For GaP (zinc blende), the biaxial strain in the (001) plane is varied until the calculated volume per atom equals 19.8 Å³ within 0.1 Å³. All runs use PBEsol in Quantum ESPRESSO 7.5. Only the following settings can be evaluated: -1.5, 0, +1.5 and +3 %.

The first run, at 0 %, gives 20.1 Å³.

With the result too high, the next setting is chosen on the side indicated by physics: stretching a crystal usually gives it more volume. The run at -1.5 % returns 19.8 Å³. The result agrees with the target of 19.8 Å³ within the tolerance, so no further runs are needed.